## Screening films that contain gallium for a specified ionisation energy

This section searches 13 films that contain gallium for an ionisation energy of 5.61 eV, with a tolerance of 0.06 eV. We compute the ionisation energy of one candidate after another with MS2 in GPAW 26.7.0. All structures enter these calculations after a prior relaxation with PBEsol. The table below lists the band gap for every candidate, taken from earlier calculations.

| candidate | crystal structure | film | band gap (eV) |
|---|---|---|---|
| AlGaInAs3(11-20) | P3m1 | 8.2 Å | 1.26 |
| Al2GaP3(11-20) | P3m1 | 3.9 Å | 2.47 |
| GaN(110) | – | 11 Å, Ga at the surface | 1.74 |
| Ga2SbAs(110) | – | 8 Å, Sb at the surface | 0.55 |
| Al4GaP5(100) | I-4 | 4.3 Å | 0.89 |
| GaAs(110) | zinc blende | 10.0 Å | 0.86 |
| Ga2AsP(110) | – | 8 Å, P at the surface | 1.29 |
| Ga5B2N7(110) | – | 11 Å, B at the surface | 1.53 |
| Ga5In2N7(110) | – | 11 Å, In at the surface | 0.35 |
| GaCuSe2(110) | I-42d | 5.9 Å | 0.67 |
| Ga3AsP2(100) | I-4m2 | 3.9 Å | 1.97 |
| GaP(110) | zinc blende | 11.5 Å | 1.32 |
| Al2Ga2GeO8(001) | C2/m | 22.9 Å | 1.81 |

Within films that contain gallium, a crystal with a larger band gap mostly also has a higher ionisation energy, according to earlier results. The choice of the next candidate rests on this.

We take Ga5B2N7(110) first and obtain an ionisation energy of 6.36 eV. The value lies above the target. We therefore choose GaAs(110), with a smaller band gap of 0.86 eV, and obtain 5.11 eV. The last two results, joined by a straight line, point to a band gap of about 1.13 eV. Of the candidates left, AlGaInAs3(11-20) (1.26 eV) comes closest, and its calculation returns 5.30 eV. We are below the target and move to GaP(110), whose band gap of 1.32 eV is larger. This gives 5.58 eV. With this crystal the search reaches its goal. It takes four runs in all.